Which of 12 crystals of space group Pm reaches a band gap of 0.90 eV within 0.10 eV? We answer this by calculating each candidate in turn with HSE03 in VASP. We take the crystal structures as relaxed with PBEsol and do not relax them again. Each candidate comes with a known mean atomic mass, listed below.

\begin{tabular}{lr}
\hline
candidate & mean atomic mass (u) \\
\hline
GeSnTe2 & 111.63 \\
Zn2Cd2Te2SeS & 90.23 \\
Si4GeSnN8 & 29.70 \\
Hf3Ge3N8 & 61.82 \\
Hf3Si2GeN8 & 55.45 \\
Al4Sb2AsP & 57.17 \\
ZrTi2Pb3O9 & 63.50 \\
MgSc2In2CdO8 & 41.73 \\
CsK3Pb2O6 & 63.38 \\
HfSi2GeSn2N8 & 46.91 \\
Ba2Sc4ZrTiO12 & 39.28 \\
MgSc2Ga2CdO8 & 35.29 \\
\hline
\end{tabular}

The search draws on earlier results for crystals of space group Pm, in which the band gap is mostly smaller where the mean atomic mass is higher.

The first candidate is MgSc2Ga2CdO8, and its band gap comes out as 3.83 eV.

Too high. The next candidate, Zn2Cd2Te2SeS, has a higher mean atomic mass (90.23 u) and yields 0.92 eV.

It is the crystal the search is after, so no further candidate is checked.